The task is to find, among 9 crystals of space group C2/m, a crystal with a minimum direct gap of 1.41 eV, within 0.06 eV. We calculate the minimum direct gap for one candidate after another, with r2SCAN+rVV10 in VASP 6.6.1. All structures had first been relaxed with r2SCAN+D3(BJ), and the calculations were then done on those structures.

The following table shows the mean atomic mass for all candidates, taken as known.

| candidate | mean atomic mass (u) |
|---|---|
| As2Se3 | 77.35 |
| Sc6Te7Se2 | 88.06 |
| BiCl | 122.22 |
| SiCl3 | 33.61 |
| IrBr3 | 107.98 |
| BiBr | 144.44 |
| Pt3SnSe8 | 111.31 |
| SnSeS | 76.58 |
| GaB3N4 | 19.77 |

The choice is guided by what earlier results show for crystals of space group C2/m. Within this group, a higher mean atomic mass mostly comes with a smaller minimum direct gap. The calculation for Pt3SnSe8 comes first and gives 0.69 eV. This is too low, so we turn to a crystal with a lower mean atomic mass: As2Se3, whose mean atomic mass is 77.35 u. It gives 0.80 eV. We are below the target, and a crystal with a lower mean atomic mass comes next: SnSeS, at 76.58 u. Its result is 1.39 eV. This is close enough to the target, so we have found the crystal in question.